# Search among films with (11-20) faces that contain nitrogen for a target band gap

Which of 8 films with (11-20) faces that contain nitrogen has a band gap of 1.835 eV, within 0.070 eV? Band gap is calculated for one candidate at a time with r2SCAN in VASP 6.6.1. The table lists the mean nearest-neighbour distance of every candidate, taken from earlier calculations.

```
candidate      crystal structure    film  mean nearest-neighbour distance (Å)
Ba2N(11-20)                 R-3m  11.8 Å                                2.542
Al4PN3(11-20)               P3m1   4.9 Å                                1.887
NbAlN2(11-20)               R-3m   4.3 Å                                2.026
Zr2CN(11-20)                R-3m   8.2 Å                                2.213
ScAlN2(11-20)                R3m   9.8 Å                                1.913
Ca2BrN(11-20)               R-3m   3.7 Å                                2.402
Al2PN(11-20)                P3m1   5.2 Å                                1.958
TiAlN2(11-20)               R-3m   8.7 Å                                1.992
```

Earlier results for films with (11-20) faces that contain nitrogen show that those with a larger mean nearest-neighbour distance mostly have a smaller band gap. This guides the choice of candidates.

First calculated: Ba2N(11-20), with a band gap of 0.000 eV.

Too low. Next candidate with a smaller mean nearest-neighbour distance: NbAlN2(11-20) (2.026 Å), result 0.000 eV.

This is too low, so a crystal with a smaller mean nearest-neighbour distance is next: ScAlN2(11-20), with 1.913 Å. It gives 2.363 eV.

Linear estimate from the last two results: mean nearest-neighbour distance ≈ 1.938 Å. Nearest remaining candidate: Al2PN(11-20) (1.958 Å), result 1.864 eV.

This crystal fits the search, which ends after four runs.